A search among crystals of three elements for a given maximum instantaneous d-shell moment

The goal is a maximum instantaneous d-shell moment of 2.574 μB, within 0.080 μB, among 13 crystals of three elements. The candidates are calculated one by one with PBEsol+DMFT in w2dynamics 1.1.5 on the bands of Quantum ESPRESSO 7.5. Before these calculations, all structures were relaxed with PBEsol. The DMFT results are for the paramagnetic state at 600 K.

From previous calculations we already know the maximum lasting d-shell moment of each candidate. These values are listed here.

| candidate | max. lasting moment of a d shell (μB) |
|---|---|
| GaRu3Ge2 (P6/mmm) | 0.28 |
| Co3NiCu4 (Pm) | 1.23 |
| MnAlGe (P4/nmm) | 1.80 |
| TaNbFe6 (P4/mmm) | 0.76 |
| Al2PtMo (P4/mmm) | 0.40 |
| Zn3CuS4 (P-43m) | 0.05 |
| FeCo2Ni (Pmm2) | 1.76 |
| RuSbO3 (R3c) | 0.21 |
| SrNiO2 (P4/mmm) | 1.77 |
| InFePb (Ima2) | 1.84 |
| FeNi4Pd (P-3m1) | 2.11 |
| MnZn4Sn (R3m) | 3.29 |
| BaMn2Sn2 (I4/mmm) | 3.56 |

For crystals of three elements, earlier results suggest that the maximum lasting d-shell moment and the maximum instantaneous d-shell moment mostly rise together, so those with a larger maximum lasting d-shell moment tend to have a larger maximum instantaneous d-shell moment. This guides the choice.

A first calculation for GaRu3Ge2 gives a maximum instantaneous d-shell moment of 1.498 μB.

Below target. A candidate with a larger maximum lasting d-shell moment is taken: FeCo2Ni, maximum lasting d-shell moment = 1.76 μB, giving 2.364 μB.

The linear estimate from the last two results is a maximum lasting d-shell moment of about 2.12 μB, so we take FeNi4Pd, whose maximum lasting d-shell moment of 2.11 μB is nearest among those left. It gives 2.526 μB.

That matches the target of 2.574 μB closely enough, and this crystal is the one the search was after.